The goal is an effective electron mass of 0.110 mₑ, to within 0.010 mₑ, among 8 crystals that contain sodium. Candidates are calculated one after another with HSE06 in VASP 6.6.1.

Earlier calculations give the following minimum direct gaps for the candidates.

| candidate | minimum direct gap (eV) |
|---|---|
| NaAlCd2Te4 (I-42m) | 2.000 |
| NaMg4As2P (P4/mmm) | 1.730 |
| NaMg2AlSe4 (I-42m) | 3.573 |
| CsNa2As (Heusler) | 1.187 |
| NaCdF3 (cubic perovskite) | 6.471 |
| Na2ZnSnSe3S (Cm) | 1.694 |
| CsNa2Bi (Heusler) | 0.553 |
| CsNa2Sb (Heusler) | 1.333 |

Guide for the choice: in earlier results for crystals that contain sodium, the effective electron mass was mostly larger where the minimum direct gap was larger.

1. NaCdF3 comes first and gives 0.495 mₑ.
2. Since that is too high, CsNa2Sb, with a smaller minimum direct gap of 1.333 eV, is next. Result: 0.287 mₑ.
3. The value exceeds the target, so the next candidate has a smaller minimum direct gap. CsNa2Bi, at 0.553 eV, gives 0.052 mₑ.
4. The linear estimate is a minimum direct gap of about 0.746 eV. Of the remaining candidates, CsNa2As comes closest with 1.187 eV, and it gives 0.112 mₑ.

This crystal is the one sought, and the search ends here.